This section describes a search: at which strain along [0001] under uniaxial stress does the volume per atom of ZrHf3CN3 (R3m) come to 11.556 Å³, within 0.005 Å³? The calculations were done with LDA, using SIESTA. Only the settings -1, -0.5, 0, +0.5 and +1 % can be computed, and the search is restricted to these values.

The search begins at 0 %, with a result of 11.527 Å³. The result so far is too low, and stretching a crystal usually gives it more volume. On that basis the search continues with +1 %, which returns 11.580 Å³. From the last two runs, a linear estimate gives about +0.55 %. At +0.5 %, the nearest available setting, the result is 11.554 Å³. With this result inside the tolerance, the search is complete. It took three runs in total.